# How to find the strain along [010] under uniaxial stress that gives TaNb2VO10 (Pm) a wanted band gap

At which strain along [010] under uniaxial stress does the band gap of TaNb2VO10 (Pm) reach 2.948 eV, within 0.010 eV? We answer this with calculations using HSEsol in VASP. The geometry of each crystal comes from an earlier relaxation with r2SCAN, a separate method. Runs are available at -2, -1, 0, +1 and +2 % and at no other settings.

Starting at 0 %, the calculation returns 2.873 eV. Since the value is too low and one run gives no direction, we probe at +2 %. This gives 2.796 eV. From a linear estimate through the last two runs we get about -1.9 %, so we run at the nearest available setting, -2 %. It gives 2.979 eV. The straight line through our last two points crosses the target near -1.3 %. Running at -1 %, the closest setting, gives 2.922 eV. The search ends without a match. The settings -2 % and -1 % sit next to each other, and the target of 2.948 eV falls between their results, yet both miss the tolerance. Of the two, -1 % comes closest with 2.922 eV. If we draw a straight line between the two results, it meets the target at roughly -1.5 %.